The question to be answered is which of 10 point defects in crystals that contain arsenic has a change in volume per atom of 0.4 %, within 0.1 %. The change in volume per atom is calculated for one candidate at a time with PBE in VASP. The following values of the distance to the site's neighbours are available from earlier calculations.

```
candidate    crystal structure                      defect  mean distance to neighbours (Å)
TaNbAsP                     Cm                    16.7% Si                             2.58
Al4AsP3                   Amm2  Hg-doped, cell of 32 atoms                             2.58
Mn2As                   P4/nmm  Ge-doped, cell of 24 atoms                             2.53
GaIn5As6                    Pm  Pb-doped, cell of 24 atoms                             2.78
AlAs               zinc blende  Ga-doped, cell of 54 atoms                             2.49
Al3Ga2As3P2                 Cm                     12.5% S                             2.48
Al3Ga4As7                   Cm  Ge-doped, cell of 28 atoms                             2.55
GaAlAs2                     Cm  Sn-doped, cell of 24 atoms                             2.67
AlGa2As2N                 Imm2  Ge-doped, cell of 30 atoms                             2.41
AlIn2As2P                   Cm                      25% Fe                             2.40
```

The selection is guided by earlier results for point defects in crystals that contain arsenic, in which a larger distance to the site's neighbours mostly accompanies a larger change in volume per atom.

Ge-doped Al3Ga4As7 is calculated first. The result is 1.2 %. Since the result exceeds the target, the next candidate should have a smaller distance to the site's neighbours. Al3Ga2As3P2 with 12.5% S is chosen (2.48 Å), and 0.4 % is obtained. The crystal sought has thus been found, after two runs.